To identify which of 9 crystals of space group Immm that contain nickel had a transverse speed of sound of 2.610 km/s within 0.030 km/s, the candidates were calculated individually with EAM in LAMMPS.

Earlier calculations had already provided the volume per atom for each candidate, as shown below.

```
candidate  volume per atom (Å³)
CoNi5Pt2                   11.5
Ni2Pd                      12.4
Co2NiCu2                   11.3
NiAg2                      15.4
Fe2NiCu2                   11.7
Ni5Pd2                     12.2
Ni2Au                      13.0
Fe2Ni3                     11.2
Co5NiPt2                   11.8
```

The choice of candidates was guided by earlier results for crystals of space group Immm that contain nickel, in which the transverse speed of sound was mostly lower where the volume per atom was larger.

For CoNi5Pt2, the first candidate, the calculated transverse speed of sound was 2.247 km/s. As the value fell short of the target, the next candidate was Fe2Ni3, whose volume per atom was smaller at 11.2 Å³. The result was 2.606 km/s. The value agreed with the target of 2.610 km/s, so this crystal was taken as the one sought.